## Search for the biaxial strain in the (100) plane at which BiSbTe2Se (C2/m) reaches a target density

The target is a density of 6.823 g/cm³ for BiSbTe2Se (C2/m), with an accepted deviation of 0.007 g/cm³. The required biaxial strain in the (100) plane is found from a series of r2SCAN+D3(BJ) calculations in VASP 6.6.1. Runs are restricted to the settings -0.8, 0, +0.8 and +1.6 %.

The search is started at 0 %, where 6.912 g/cm³ is found. The value obtained so far is too high. Since stretching a crystal usually lowers its density, the next run is made with +0.8 %, which gives 6.864 g/cm³. From a linear estimate based on the last two results, the target is expected near +1.48 %. The closest setting that can be used is +1.6 %, where 6.818 g/cm³ is obtained. This is within the tolerance around the target of 6.823 g/cm³, and the search is ended after three runs.